At which pressure does the volume per atom of Al2Ga (C2/c) come to 14.6 Å³, within 0.1 Å³? This was determined from PET-OMAD-S calculations in UPET. Only a fixed set of settings can be used for the runs, namely 0, 4, 8, 12 and 16 GPa.

The initial run was done at 0 GPa and yields 16.5 Å³. The value so far is too high. Since pressure lowers the volume per atom, the next run uses 4 GPa, which gives 15.7 Å³. The linear estimate based on the last two points is about 9.5 GPa. Since 8 GPa is the nearest setting that can be used, it was run next and yields 15.1 Å³. A linear estimate from the last two runs puts the target at about 11.3 GPa. The closest setting available, 12 GPa, was used and gives 14.6 Å³. This falls within the tolerance, so the search is complete after four runs.